**Screening crystals of space group P3m1 that contain sulfur by band gap**

The task is to identify which of 11 crystals of space group P3m1 that contain sulfur has a band gap within 0.050 eV of 0.343 eV, calculating the band gap with LDA in GPAW 26.7.0 for one candidate at a time. All calculations used structures relaxed beforehand with r2SCAN.

Already available is the mean atomic mass of every candidate, as shown below.

| candidate | mean atomic mass (u) |
|---|---|
| Cd4Se3S | 89.83 |
| Cd3HgS4 | 83.26 |
| Hg6Te3Se2S | 148.03 |
| Zn2Cd2SeS3 | 66.34 |
| Zn2CdHgS4 | 71.50 |
| MgHg2Se2S | 102.58 |
| Zn5HgSe2S4 | 67.81 |
| Zn5CdSe2S4 | 60.46 |
| Cd5Hg3SeS7 | 91.70 |
| MgZnCd2S4 | 55.34 |
| Cd2HgTeS2 | 102.86 |

Within crystals of space group P3m1 that contain sulfur, earlier results link a higher mean atomic mass to a smaller band gap in most cases. Candidates are chosen with this in mind.

We start with Zn2Cd2SeS3: 0.929 eV. Above target, so the search moves to Cd2HgTeS2, with a higher mean atomic mass (102.86 u), and obtains 0.000 eV. Joining the last two results by a straight line gives a mean atomic mass of roughly 89.38 u. Among those left, Cd4Se3S is nearest at 89.83 u. It yields 0.375 eV. With this result the crystal in question is found, after three runs.